Target: a minimum direct gap of 3.2 eV, within 0.3 eV. Candidates: 11 crystals of two elements. Method: LDA in PySCF, one calculation per candidate. Before these calculations, the crystal structures were relaxed with r2SCAN. Each candidate's mean atomic mass is already available. Here they are.

| candidate | structure | mean atomic mass (u) |
|---|---|---|
| InI | Cmcm | 121 |
| SnS | Pnma | 75 |
| TlI | CsCl type | 166 |
| SiGe5 | P3m1 | 65 |
| Sn3N4 | Fd-3m | 59 |
| Li2Se | antifluorite | 31 |
| LiF | wurtzite | 13 |
| ZnTe | wurtzite | 96 |
| LiF | CsCl type | 13 |
| SnO2 | P6_222 | 50 |
| SiSn | Pnnm | 73 |

Among crystals of two elements, a higher mean atomic mass has mostly gone with a smaller minimum direct gap in earlier results. That is used here to pick candidates.

1. For the first candidate, SnS, the calculated minimum direct gap is 1.1 eV.
2. The result is below the target. Moving to a lower mean atomic mass, we try SnO2 (50 u), which gives 1.8 eV.
3. That is too low, so a crystal with a lower mean atomic mass is next: Li2Se, whose mean atomic mass is 31 u. It gives 3.3 eV.

That matches 3.2 eV closely enough, so this crystal is the one.